This search looks for the biaxial strain in the (110) plane that brings the strain normal to the plane of SnO2 (rutile) to 0.90 % within 0.09 %. All runs use PBE in VASP. The available settings are -2.4, -1.2, +1.2 and +2.4 %, and runs at settings in between are not possible.

Starting at -1.2 %, the calculation gives 0.43 %.

At present the value is too low. Physics tells us that a crystal that is stretched in a plane usually gets thinner across it, so -2.4 % comes next. Its result is 0.88 %.

This lies within the tolerance, so the search ends here.